The task is to identify, among 10 crystals that contain tin, a crystal whose mean nearest-neighbour distance equals 3.10 Å within 0.02 Å. Calculations are performed with AM05 in VASP for one candidate at a time. The candidates are listed below together with their mean atomic mass, which is known beforehand.

| candidate | mean atomic mass (u) |
|---|---|
| GeSn (P2_1) | 95.7 |
| SnBi2Te4 (I-4m2) | 149.6 |
| SnPbO3 (cubic perovskite) | 74.8 |
| SnO2 (fluorite) | 50.2 |
| LiNi3Cu3Sn (Amm2) | 61.5 |
| La3SnO (Pm-3m) | 110.3 |
| SnC (P6_3mc) | 65.4 |
| Cu5AgSn6 (P-3m1) | 94.8 |
| Nb2VSn (Ama2) | 88.9 |
| HfSnC2 (P-4m2) | 80.3 |

For crystals that contain tin, earlier results indicate that a higher mean atomic mass mostly comes with a larger mean nearest-neighbour distance, so the next candidate is picked accordingly.

The search starts with SnPbO3, whose mean nearest-neighbour distance is calculated to be 2.20 Å.

To raise the value toward the target, a crystal with a higher mean atomic mass is chosen next: SnBi2Te4, at 149.6 u, which gives 3.11 Å.

This crystal thus meets the target within the tolerance, which concludes the search after two runs.